## Crystals that contain titanium: selection by density

Which of 10 crystals that contain titanium has a density of 7.483 g/cm³, within 0.100 g/cm³? Candidates are run in turn with rVV10 in the unnamed plane-wave code. For guidance, the mean atomic mass of each candidate is known and tabulated here.

| candidate | structure | mean atomic mass (u) |
|---|---|---|
| TiNbN2 | P4/mmm | 42.2 |
| TiTaTe2Se2 | P-6m2 | 107.0 |
| Ti3WSe5S3 | P3m1 | 68.2 |
| PbTiO3 | P4mm | 60.6 |
| TiVTe4 | P2/m | 101.5 |
| TiMo3Te8 | P-6m2 | 113.0 |
| Ti2TaS6 | C2/m | 52.1 |
| TiWMo2Te8 | Pmm2 | 120.4 |
| Ti2CO2 | I4/mmm | 27.9 |
| TiMoS4 | C2/m | 45.3 |

Guiding rule, from earlier results for crystals that contain titanium: the mean atomic mass and the density mostly rise together, so a higher mean atomic mass points to a higher density. The search begins with TiNbN2, for which the result is 6.682 g/cm³. The value falls short of the target. Next is PbTiO3, which has a higher mean atomic mass (60.6 u). Result: 7.388 g/cm³. The search ends here with this crystal. Total: two runs.